Calculations with rev-vdW-DF2 in VASP 6.6.1 are used to determine the pressure at which Fe2AsI (R3m) reaches a change in volume per atom of −11.555 %, allowing a deviation of 0.300 %. Calculations are available only at 1.5, 3, 4.5 and 6 GPa, so the answer can be given only in terms of these settings.

The first setting tried is 6 GPa, which gives −13.466 %. With the first run at one end of the range producing a value that was too low, only settings lying on one side were left to examine. Of these, 4.5 GPa came next, and the result was −11.649 %. This falls within the tolerance around the target of −11.555 %, so the search closes after two runs.